## Computational screening of crystals that contain lithium by linear thermal expansion coefficient at 300 K

Using VASP 6.6.1 with PBEsol, linear thermal expansion coefficient at 300 K is calculated candidate by candidate to find which of 9 crystals that contain lithium reaches 11.69 ×10⁻⁶/K within 1.00 ×10⁻⁶/K.

From earlier calculations, the shear modulus of every candidate is already known and is given in the following table.

| candidate | shear modulus (GPa) |
|---|---|
| LiZnCu2 (Heusler) | 28.46 |
| Na2LiPb (F-43m) | 8.97 |
| LiNO3 (R-3c) | 28.68 |
| LiGa2Ir (Heusler) | 43.44 |
| Li3In2 (R-3m) | 24.11 |
| Li4SeS (P4/mmm) | 29.96 |
| LiNbO3 (R3c) | 67.24 |
| Li2AlRh (F-43m) | 40.13 |
| LiGa2Pd (Heusler) | 33.32 |

For crystals that contain lithium, earlier results show that a higher shear modulus mostly goes with a smaller linear thermal expansion coefficient at 300 K. This trend guides the choice of the next candidate.

First in line is LiGa2Pd, with a linear thermal expansion coefficient at 300 K of 18.86 ×10⁻⁶/K. Next is LiGa2Ir, whose shear modulus of 43.44 GPa is higher. Its result is 12.81 ×10⁻⁶/K. A higher shear modulus is needed, and LiNbO3 (67.24 GPa) is calculated next, returning 11.97 ×10⁻⁶/K. Matching the target of 11.69 ×10⁻⁶/K, this crystal is the one sought, found after three runs.